### Search among crystals of space group C2/m for a target mean nearest-neighbour distance

This search goes through 15 crystals of space group C2/m to find a mean nearest-neighbour distance of 2.443 Å within 0.040 Å. The calculations use SevenNet-l3i5 in SevenNet, one candidate at a time. The candidates and their known mean atomic masses are listed below.

\begin{tabular}{lr}
\hline
candidate & mean atomic mass (u) \\
\hline
Ge3Bi2Te3Se3 & 114.14 \\
LaAlO3 & 42.78 \\
Ca4NbPS8 & 38.62 \\
NbWGe4 & 94.54 \\
Si3SnO8 & 27.58 \\
CrPdO2 & 47.60 \\
CoNi2Rh & 69.81 \\
BaMoP2O8 & 35.27 \\
SrZrCo4Ge4 & 70.51 \\
Ta2Nb3N5 & 71.07 \\
HfNb3O8 & 48.77 \\
Bi4PIO4 & 105.78 \\
K8NbGaO8 & 33.52 \\
TiSi3O8 & 21.68 \\
Sr3CdFe2O6 & 48.58 \\
\hline
\end{tabular}

Among crystals of space group C2/m, a higher mean atomic mass mostly goes with a larger mean nearest-neighbour distance. This is known from earlier results. We use it to choose the next candidate.

The search starts with HfNb3O8, which gives 2.065 Å. The result is below the target. A higher mean atomic mass is chosen next: Ta2Nb3N5, with 71.07 u, which gives 2.167 Å. The value lies below the target. The next choice is Bi4PIO4, with a higher mean atomic mass of 105.78 u. It gives 2.427 Å. This value is within the tolerance. The search ends with this crystal, after three runs.